The question here is at which pressure the band gap of Cs2LiYCl6 (Fm-3m) reaches 6.220 eV, within 0.008 eV, and we answer it with HSE06+D3(BJ) calculations in the unnamed plane-wave code. Before any of this, the structures had been relaxed with a different method, PBE. Now, runs can be done at 0, 1.5, 3 and 6 GPa, but not at any other setting.

Our opening run at 0 GPa yields 6.376 eV. The first run lay at the limit of the available settings, and its value is too high. Of the settings left, 3 GPa is taken next. The result is 6.294 eV. The linear estimate from the last two runs is about 5.7 GPa. We take 6 GPa, as close as we can get, which gives 6.222 eV. That is close enough, and with three runs made the search is finished.